# Adjustment of pressure to obtain a prescribed volume per atom for CsCl (rock salt)

It is to be determined at which pressure the volume per atom of CsCl (rock salt) reaches 41.229 Å³, within 0.400 Å³. This is answered by calculations with PBEsol in VASP. Only the settings 0, 1.5, 3 and 6 GPa are available for runs.

A first calculation at 3 GPa yields 35.717 Å³. So far the result is too low. It is known that pressure lowers the volume per atom. The search is therefore moved to 1.5 GPa, and 37.865 Å³ is obtained. A straight line through the last two runs reaches the target at about -0.8 GPa. The nearest available setting, 0 GPa, is used next and gives 41.073 Å³. This is within the tolerance around the target of 41.229 Å³, and the search is ended after three runs.